For Zn3SeS2 (P3m1), the band gap is to be brought to 1.232 eV within 0.007 eV by choosing the biaxial strain in the (11-20) plane. Runs use LDA in GPAW. Crystal structures were relaxed with PBE before these calculations. The available settings are -2.4, -1.2, 0, +1.2 and +2.4 %, and no others.

The search begins at 0 %, which gives 1.184 eV. This falls short, but a single run gives no direction. A second run, at -1.2 %, gives 1.210 eV. A straight line through the last two runs reaches the target at about -2.2 %. The nearest available setting, -2.4 %, gives 1.227 eV. The result is within the tolerance. The search is complete after three runs.